This search looks for an electron affinity of 5.28 eV, within 0.08 eV, among 9 single layers, calculating one candidate at a time with vdW-DF-cx in VASP. Before these calculations, all structures had been relaxed with PBE+D3(BJ).

The table lists the band gap for each candidate, taken from earlier calculations.

| candidate | band gap (eV) |
|---|---|
| AuBr | 1.85 |
| WSe2 | 1.64 |
| Cu2WS4 | 1.61 |
| HfTiN2Cl2 | 1.11 |
| ZrHf2S6 | 1.12 |
| GeSn2Se6 | 0.34 |
| In2Cd2O5 | 0.90 |
| GaS | 2.55 |
| ZrHf2Se6 | 0.43 |

The choice draws on earlier results for single layers: there, a larger band gap usually comes with a smaller electron affinity.

For Cu2WS4, the first candidate, the electron affinity comes out as 4.15 eV.

This is too low, so the next candidate has a smaller band gap: In2Cd2O5, at 0.90 eV. It gives 6.96 eV.

A straight line through the last two results puts the target at a band gap of about 1.32 eV. Of the remaining candidates, ZrHf2S6 comes nearest, at 1.12 eV, and gives 5.31 eV.

This is the crystal the search was looking for.